## Minimum direct gap of Sb4Se3S3 (single layer) as a function of biaxial strain in its plane

This search looks for the biaxial strain in its plane that gives Sb4Se3S3 (single layer) a minimum direct gap of 0.973 eV, with a tolerance of 0.009 eV. All runs use PBEsol in VASP 6.6.1. The available settings are limited to 0, +1, +2 and +4 %.

A first calculation at 0 % yields 1.057 eV.

With the extreme setting, the first result was too high. The search therefore continued on the one remaining side with +2 %, which gave 0.979 eV. This meets the target of 0.973 eV within the tolerance, and the search stops after two runs.